Finding the pressure that gives SrZrAl2O6 (R32) a chosen lattice parameter c

Our task concerns SrZrAl2O6 (R32). We look for the pressure at which its lattice parameter c is 12.3773 Å, within 0.0200 Å. The calculations use PBEsol and run in VASP. Keep in mind that only a few settings are available. They are 0, 4, 8 and 16 GPa.

At 0 GPa, the first calculation yields 12.7481 Å.

The current value is too high. Here the physics helps, since pressure usually shortens the lattice parameters. The next setting is therefore 8 GPa. It gives 12.5364 Å.

From the last two runs, a linear estimate gives about 14.0 GPa. The nearest available setting is 16 GPa. It yields 12.3636 Å.

The result is close enough to the target of 12.3773 Å. We can stop the search now.

Every run we made so far appears in the table below. The runs are listed from first to last.

```
pressure (GPa)    c (Å)
0               12.7481
8               12.5364
16              12.3636
```